**Finding the biaxial strain in the (010) plane at which PdSeS (Pca2_1) has the desired volume per atom**

The question is at which biaxial strain in the (010) plane the volume per atom of PdSeS (Pca2_1) reaches 20.36 Å³, within 0.04 Å³. I answered it with rev-vdW-DF2 calculations in VASP. Runs are restricted to the following settings: -1.5, 0, +1.5 and +3 %.

Starting at 0 %, the result is 20.21 Å³. Too low, and one result says nothing about the direction. The next run, at +1.5 %, gives 20.01 Å³.

Drawing a straight line through the last two results gives roughly -1.1 %. The next run is at -1.5 %, the nearest available setting, and gives 20.37 Å³. That result is within the tolerance of the target, which ends the search.

The runs from the description above, listed in the order they were done:

| strain (%) | volume per atom (Å³) |
|---|---|
| 0 | 20.21 |
| 1.5 | 20.01 |
| -1.5 | 20.37 |